### Tuning the band gap of BiSbTe3 (single layer) by biaxial strain in its plane

Aim: the biaxial strain in its plane that brings the band gap of BiSbTe3 (single layer) to 0.61 eV, within 0.03 eV. Method: revPBE in FLEUR. The crystal structures were relaxed beforehand with LDA. The set of settings I can compute is fixed to 0, +1.5, +3 and +6 %, and no other setting can be checked.

I start at 0 %. The result is 0.85 eV. Because the starting setting was already at the edge of the range and its result was too high, the search can only move in one direction. I take +3 % and obtain 0.59 eV. This meets the target of 0.61 eV: at +3 %, the value is 0.59 eV. The search took two runs. Interpolated between the runs, the value of exactly 0.61 eV lies at about +2.77 %.